Goal: an elastic constant C12 of 84 GPa, within 6 GPa, among 9 crystals that contain lanthanum. Candidates are run singly with SevenNet-0 in SevenNet.

Earlier calculations give the volume per atom for each candidate:

```
candidate	structure	volume per atom (Å³)
LaY	P3m1	34.880
LaMnCoSi2	I-4m2	16.736
LaTiTeO2	P4/mmm	18.677
LaAl2FeO6	P4/mmm	10.451
LaNbGe3	P6_3/mmc	21.036
LaTiAl2O6	P-3m1	11.556
LaSc2AlO6	P-3m1	13.341
LaYAl2O6	P-3m1	12.918
LaNbInC	P6_3mc	19.728
```

Earlier results for crystals that contain lanthanum mostly pair a larger volume per atom with a lower elastic constant C12. The next candidate is chosen on that basis. The first candidate is LaAl2FeO6, with an elastic constant C12 of 183 GPa. The result is above target. Next is LaNbGe3, with a larger volume per atom of 21.036 Å³, giving 85 GPa. Search complete: LaNbGe3, with 85 GPa, after two runs.